I used HSE06 in Quantum ESPRESSO to find which of 12 crystals that contain carbon reaches a minimum direct gap of 9.1 eV. The tolerance was 0.2 eV, and each run covered one candidate. Before these calculations, the structures were relaxed with PBEsol.

This table lists the known mean atomic mass of every candidate.

| candidate | mean atomic mass (u) |
|---|---|
| TiSi2C3 (P3m1) | 23 |
| CO2 (P4_12_12) | 15 |
| AgCNO (R3m) | 37 |
| Si2CO6 (C2) | 18 |
| CaC2 (I4/mmm) | 21 |
| SiC (P6_3mc) | 20 |
| K2CaC2O6 (R-3m) | 22 |
| SiC (wurtzite) | 20 |
| SrCN2 (R-3m) | 32 |
| K2ZnC2O6 (R-3m) | 24 |
| TiSiC2 (P6_3mc) | 25 |
| NaCNO (R3m) | 16 |

Earlier results tell us something about crystals that contain carbon. When the mean atomic mass is higher, the minimum direct gap is mostly smaller. I relied on that.

The search began with SrCN2. That gives 5.4 eV. This falls short. CaC2 has a lower mean atomic mass, 21 u, so I tried it next. It gives 3.6 eV. CaC2 took the result further from the target. That shows the mean atomic mass is only a rough guide. To raise the result, we selected a crystal with a lower mean atomic mass: CO2, at 15 u. Its calculation yields 9.0 eV. That settles it, after three runs in total.